# A search over the pressure for a desired mean nearest-neighbour distance in Hf2GeSnO8 (Immm)

This section seeks the pressure for which Hf2GeSnO8 (Immm) attains a mean nearest-neighbour distance of 1.959 Å, allowing a deviation of 0.002 Å. The mean nearest-neighbour distance is calculated with MACE-MPA-0 using MACE. Runs were possible at 0, 2.5, 5, 7.5 and 10 GPa only, and the discussion below is confined to these settings.

The first calculation, at 7.5 GPa, gives 1.967 Å. At 10 GPa, the calculation gives 1.959 Å. This setting was selected because the preceding value was too high and because pressure usually brings the atoms closer together. This meets the target: at 10 GPa, the value is 1.959 Å, after two runs in total.